## Choice of thickness of a film with (100) faces for a target mean nearest-neighbour distance of OsSb2 (Pnnm)

For OsSb2 (Pnnm), the thickness of a film with (100) faces giving a mean nearest-neighbour distance of 2.5859 Å (within 0.0020 Å) is determined by LDA calculations in SIESTA 5.4.2. Calculations are available only at 6, 8.9, 11.9 and 14.9 Å.

A first run at 14.9 Å gives 2.5929 Å. With the value of the first run too high at the extreme setting, the search can proceed in one direction only. It continues with 8.9 Å, giving 2.5752 Å. With the target bracketed by 8.9 Å and 14.9 Å, the run at 11.9 Å gives 2.5849 Å. The result meets the target of 2.5859 Å within tolerance, so the search stops here, after three runs.

The runs described above are collected below in the order performed.

| thickness (Å) | mean nearest-neighbour distance (Å) |
|---|---|
| 14.9 | 2.5929 |
| 8.9 | 2.5752 |
| 11.9 | 2.5849 |